The aim is to find the biaxial strain in the (001) plane that brings the mean nearest-neighbour distance of HfTi3Si4 (P2_1/m) to 2.537 Å, to within 0.002 Å. Calculations use PBE in GPAW. The available settings are -1.5, 0, +1.5 and +3 %, and runs are limited to these.

The first run, at 0 %, gives 2.511 Å. The value so far is too low. Since stretching a crystal usually moves its atoms apart, the next run uses +1.5 %, which gives 2.524 Å.

From a straight line through the two latest results, the target should lie near +3.0 %. The closest setting, +3 %, gives 2.537 Å. Since this falls within the tolerance, no further run is needed.